The question here is at which thickness of a film with (110) faces the band gap of Ge2N2O (Cmc2_1) reaches 1.94 eV, within 0.01 eV. I answered it with PBEsol calculations in GPAW. Keep in mind that we can run it at 4.9, 9.8, 14.8 and 19.7 Å, and at no other setting.

Starting at 9.8 Å, the result was 1.98 eV.
This is above the target, but a single run doesn't show which way to move. A second run at 19.7 Å gave 2.08 eV.
Since the last step took the result further from the target, the next run was at 4.9 Å, in the opposite direction. It gave 1.94 eV.
This result is close enough to 1.94 eV, so no further runs are needed. The search took three runs in total.